Screening of films with (11-20) faces for a target electron affinity

Calculations with BLYP in SIESTA 5.4.2 are performed on one candidate at a time to find which of 13 films with (11-20) faces has an electron affinity of 3.25 eV, within 0.07 eV. The crystal structures had previously been relaxed with PBE.

Values of the band gap are available from earlier calculations for all candidates and are collected in the table below.

| candidate | crystal structure | film | band gap (eV) |
|---|---|---|---|
| Na3I2Cl(11-20) | P-3m1 | 6.6 Å | 3.16 |
| Al2Ga3AsP4(11-20) | R3m | 7.9 Å | 1.41 |
| CdPbSeS(11-20) | R3m | 8.5 Å | 1.77 |
| MgAlGaO4(11-20) | R3m | 7.9 Å | 2.39 |
| Si3Ge(11-20) | R3m | 5.9 Å, H-capped | 1.68 |
| ZnGeN2(11-20) | R3m | 9.7 Å | 0.32 |
| Ga2InSb2As(11-20) | P3m1 | 4.4 Å | 1.21 |
| MgZn4Se4S(11-20) | R3m | 4.0 Å | 2.75 |
| B4AsPN2(11-20) | R3m | 5.9 Å | 0.96 |
| CaZrPN(11-20) | R3m | 3.5 Å | 1.71 |
| YScInN3(11-20) | P3m1 | 10.1 Å | 1.00 |
| YAlO3(11-20) | R-3c | 8.0 Å | 4.02 |
| Y2Ni2BiSb(11-20) | R3m | 9.1 Å | 0.16 |

In earlier results for films with (11-20) faces, crystals with a larger band gap were mostly found to have a smaller electron affinity, and this was taken into account in choosing the next candidate. The search is begun with MgAlGaO4(11-20), giving 3.12 eV. The value is too low, and CdPbSeS(11-20), having a smaller band gap of 1.77 eV, is therefore examined. It gives 3.25 eV. This crystal is therefore the one that was sought, and the search was concluded after two runs.